Among 11 crystals of three elements, we are looking for one whose bulk modulus is 20.4 GPa, to within 5.0 GPa. Each candidate is calculated in turn with WC in SIESTA. The table below gives the mean nearest-neighbour distance for each candidate, taken from earlier calculations.

| candidate | mean nearest-neighbour distance (Å) |
|---|---|
| MgZnO2 (R-3m) | 2.1156 |
| CdHg3Se4 (P-43m) | 2.6595 |
| TlCuTe2 (P-4m2) | 2.6681 |
| Na3SI (Pm-3m) | 2.8608 |
| InAlSb2 (I-42d) | 2.7145 |
| Sn2SeO3 (R-3m) | 2.2287 |
| Al2SbAs (P3m1) | 2.5332 |
| MgZnO2 (Pmc2_1) | 1.9740 |
| Li2HfF6 (P-31m) | 2.0094 |
| Cs2PdI6 (Fm-3m) | 2.9838 |
| AlGa2Sb3 (I-4m2) | 2.6659 |

For crystals of three elements, earlier results point to an opposite trend: a larger mean nearest-neighbour distance mostly means a lower bulk modulus. That trend guides our choice. Starting with CdHg3Se4, we find a bulk modulus of 54.5 GPa. Too high. The next candidate should have a larger mean nearest-neighbour distance, so we pick Na3SI, with 2.8608 Å, and get 20.5 GPa. This is the crystal we were looking for.